We search 13 films that contain tin for one with an ionisation energy of 7.44 eV, give or take 0.10 eV, running LDA in PySCF for one candidate at a time. We take structures that were relaxed beforehand with PBE, not with the method of these calculations. Earlier calculations give the band gap for each candidate, listed in the table below.

```
candidate,crystal structure,film,band gap (eV)
SnSeS(110),Imma,8.1 Å,0.505
Sn2SeS(100),Pmn2_1,8.2 Å,0.849
GeSnO4(100),Cmmm,6.5 Å,0.855
CdSnTe2(11-20),R-3m,4.4 Å,0.771
Ge2SnTe3(010),Cm,6.5 Å,0.551
Ge2SnTe2S(010),Cm,6.3 Å,0.585
GeSn4Te4Se(11-20),R3m,4.4 Å,0.793
GeSn2Pb(11-20),P3m1,4.6 Å,0.252
SnPbSeS(11-20),R3m,6.4 Å,0.445
SnPb2Se2S(11-20),P3m1,4.3 Å,1.264
Cs2SnCl6(100),Fm-3m,15.2 Å,2.366
SnO2(100),rutile,12.1 Å,1.069
SnC(11-20),P3m1,3.6 Å,0.356
```

Earlier results for films that contain tin show that those with a larger band gap mostly have a higher ionisation energy. This guides the choice of candidates.

1. SnPbSeS(11-20) goes first, with an ionisation energy of 4.80 eV.
2. Below target, so a larger band gap is next: SnPb2Se2S(11-20) (1.264 eV) gives 5.04 eV.
3. Since the value is too low, we try Cs2SnCl6(100), which has a larger band gap (2.366 eV). Result: 7.41 eV.

The result meets the target of 7.44 eV, so this crystal is the answer.